Finding the pressure that gives AlCoAg2 (P4/mmm) a target density

The target is a density of 9.126 g/cm³ for AlCoAg2 (P4/mmm), with a tolerance of 0.020 g/cm³. We vary the pressure and compute each setting with PBEsol in the unnamed code. The setup permits runs at 0, 2, 4 and 6 GPa. No intermediate or further settings enter the calculation.

We begin with a run at 0 GPa. It gives 8.794 g/cm³.

So far the value is too low. We know that pressure raises the density. The next run therefore uses 2 GPa and returns 8.909 g/cm³.

A linear estimate from the last two runs places the target near 5.8 GPa. We run at 6 GPa, the closest setting available, and obtain 9.124 g/cm³.

That meets the tolerance, so no further run is needed.

Below we list the runs described so far, one row per run, in order of execution.

```
pressure (GPa)  density (g/cm³)
0                         8.794
2                         8.909
6                         9.124
```